The search looks among 9 crystals of three elements for one with an effective electron mass of 0.08 mₑ, within 0.01 mₑ. Each candidate is calculated in turn with SCAN in VASP 6.6.1.

Earlier calculations give the minimum direct gap of each candidate. The table below lists them.

| candidate | structure | minimum direct gap (eV) |
|---|---|---|
| HfSnO3 | P4mm | 2.439 |
| ZrPtGe | half-Heusler | 2.000 |
| ThPdSn | half-Heusler | 0.742 |
| AlIn5N6 | P31m | 0.577 |
| MgZrO3 | P4mm | 3.148 |
| CaCN2 | R-3m | 4.732 |
| Y2CdS4 | spinel | 1.546 |
| HfSiO4 | Cmmm | 2.426 |
| MgSb2O6 | P-42_1m | 0.674 |

Earlier results for crystals of three elements show that those with a larger minimum direct gap mostly have a larger effective electron mass. This trend guided the choice of candidates. First, HfSiO4 is tried. It gives an effective electron mass of 0.56 mₑ. This lies above the target. A smaller minimum direct gap is needed. AlIn5N6 has 0.577 eV and gives 0.08 mₑ. This crystal is the one sought. The search needed two runs in total.